For MgGa2O4 (Imma), the strain along [010] under uniaxial stress giving a band gap of 3.51 eV within 0.01 eV is sought by calculation (r2SCAN, the unnamed code). The calculations can be done at -2.4, -1.6, -0.8 and 0 % and at no other settings.

First run at 0 %: 3.44 eV.

The starting setting was the end of the available range, and its value was too low. The search can move in one direction only. Next: -1.6 %, giving 3.51 eV.

That meets the target 3.51 eV within tolerance. Search stopped after two runs.